# Finding the biaxial strain in the (111) plane that gives Si3N4 (I-43d) a target in-plane stress

For Si3N4 (I-43d), we search for the biaxial strain in the (111) plane that gives an in-plane stress of -17.2 GPa within 2.0 GPa, using BLYP in SIESTA. For this question, the data set offers runs at -3, -1.5, +1.5 and +3 % and nowhere else.

We start at -1.5 % and obtain -8.8 GPa. Because the value is too high and more stretching needs more tensile stress, the search chooses -3 % next. That run returns -18.3 GPa. This lies within the tolerance, so the search stops.